Among 12 cadmium-doped crystals, a crystal with a change in volume per atom of 1.968 % within 0.100 % is sought. The candidates are calculated one after another with PET-OMAD-S in UPET.

Earlier calculations provide the distance to the site's neighbours for each candidate, as summarized below.

```
candidate   crystal structure                      defect  mean distance to neighbours (Å)
AlInSbAs                 P3m1  Cd-doped, cell of 36 atoms                           2.6496
Cu2HgSiTe4              I-42m  Cd-doped, cell of 40 atoms                           2.8176
AlPt                    P2_13  Cd-doped, cell of 32 atoms                           2.7284
Al3Cu2Ir                 Cmmm  Cd-doped, cell of 24 atoms                           2.8111
AlGaMo6                  Pm-3  Cd-doped, cell of 32 atoms                           2.7958
In                        fcc  Cd-doped, cell of 27 atoms                           3.2788
Li11Mg                  P-6m2  Cd-doped, cell of 48 atoms                           2.9979
GaIn3N4                    Pm  Cd-doped, cell of 32 atoms                           2.2526
ZnGeO3                    R3c  Cd-doped, cell of 40 atoms                           2.1098
Cu2S3O12                  R-3  Cd-doped, cell of 34 atoms                           2.2592
Ag2F                CdI2 type  Cd-doped, cell of 27 atoms                           2.3114
NbAlRu2               Heusler  Cd-doped, cell of 32 atoms                           2.7211
```

In earlier results for cadmium-doped crystals, crystals with a larger distance to the site's neighbours were mostly found to have a smaller change in volume per atom, and this was taken into account in choosing the next candidate.

For Cd-doped Li11Mg, the first crystal calculated, the change in volume per atom comes out as −1.342 %. The result lies below the target. Accordingly, Cd-doped GaIn3N4, whose distance to the site's neighbours of 2.2526 Å is smaller, is calculated next and gives 2.037 %. This crystal meets the target within the tolerance and is thus the one being looked for.